**Tuning the volume per atom of LiF (rock salt) by share of Li replaced by Na**

For LiF (rock salt), the share of Li replaced by Na is varied until the volume per atom comes to 12.0 Å³ within 0.2 Å³. Method: PET-MAD-S 1.6, program: UPET 0.3.1. The available settings are limited to 0, 25, 75 and 100 %.

At 75 %, 11.4 Å³ is obtained. Too low, but one run does not show which way to go. At 0 %, 8.0 Å³ is obtained. The last step went the wrong way, so 100 %, on the other side, is tried next. It gives 12.1 Å³. This meets the target of 12.0 Å³ within the tolerance. No further runs were made. For exactly 12.0 Å³, interpolation between runs gives about 96.4 %.